This search goes through 12 crystals that contain praseodymium for a formation energy of -0.89 eV/atom, within 0.10 eV/atom. PBE+U calculations in VASP 6.6.1 treat one candidate at a time.

Known mean atomic mass of the candidates:

\begin{tabular}{lrr}
\hline
candidate & structure & mean atomic mass (u) \\
\hline
PrGdNi7P4 & Pmn2\_1 & 64.07 \\
Pr2GdZn9Ni6 & P6/mmm & 76.65 \\
CaPrMn2O6 & Pmn2\_1 & 38.69 \\
Pr2EuSe4 & I-42d & 107.09 \\
BaPr2Mn2O7 & Cmcm & 53.42 \\
PrGd2Ru & Pnma & 139.12 \\
Pr2GdSe3N & Pnma & 98.57 \\
PrYCr2O6 & Imm2 & 42.98 \\
CaPrMnO4 & Aem2 & 42.85 \\
PrGdIr2Si2 & P2\_1/c & 123.13 \\
BaPr2Mn3O9 & C2/m & 48.53 \\
PrMnGeO5 & P-1 & 43.56 \\
\hline
\end{tabular}

Earlier results for crystals that contain praseodymium show that those with a higher mean atomic mass mostly have a higher formation energy. This guides the choice of candidate.

1. The search starts with BaPr2Mn3O9, which gives -2.78 eV/atom.
2. Since the value is too low, Pr2GdSe3N is tried next for its higher mean atomic mass of 98.57 u. It gives -2.06 eV/atom.
3. That is too low, so the next candidate has a higher mean atomic mass: PrGd2Ru, at 139.12 u. It gives -0.20 eV/atom.
4. A straight line through the last two results puts the target at a mean atomic mass of about 124.08 u. PrGdIr2Si2 comes nearest among those left, at 123.13 u, and gives -0.94 eV/atom.

That matches -0.89 eV/atom within the tolerance. The search stops after four runs.